The question is simple: for which strain along the line at right angles to a shortest lattice vector under uniaxial stress does the mean nearest-neighbour distance of WTeSe (single layer) come to 2.6092 Å, within a margin of 0.0005 Å? Calculations with MACE-MPA-0 in MACE supply the answer. The calculations can only be run at a fixed set of settings, however: -1, 0, +1 and +2 %.

Starting at 0 %, we obtain 2.6141 Å. At this point the value is too high. It is well established that stretching a crystal usually moves its atoms apart, so −1 % is the sensible next step. It gives 2.6093 Å. That is within the tolerance, so the search stops here.